### Matching a set transverse speed of sound among crystals of space group I-4m2

Which of 11 crystals of space group I-4m2 has a transverse speed of sound of 3.1 km/s, within 0.1 km/s? The transverse speed of sound is calculated with PET-OMAD-S in UPET 0.3.1, one candidate at a time.

Candidates and their volume per atom, known from earlier calculations:

| candidate | volume per atom (Å³) |
|---|---|
| Ga3As2P | 21.8 |
| TiTaNb2C4 | 10.7 |
| Zn2CdSe3 | 24.2 |
| Si3GeC2 | 13.2 |
| Al3AsP2 | 21.2 |
| Zn2CdS3 | 20.9 |
| KLiCdTe2 | 30.1 |
| Zn2CdO3 | 13.1 |
| AlIn4P5 | 24.3 |
| AlGa2As2P | 21.9 |
| Al2InAs3 | 24.5 |

Guide for crystals of space group I-4m2, from earlier results: a larger volume per atom mostly comes with a lower transverse speed of sound.

The search starts with KLiCdTe2, which gives 1.3 km/s.

Below the target. A smaller volume per atom is tried with Zn2CdS3 (20.9 Å³), which gives 2.5 km/s.

That is too low, so a crystal with a smaller volume per atom is next: Si3GeC2, at 13.2 Å³. It gives 4.5 km/s.

Outcome: no match. The results and the search rule set a window for volume per atom from 13.2 Å³ to 20.9 Å³. No untried candidate lies in the window. The closest result was 2.5 km/s, for Zn2CdS3.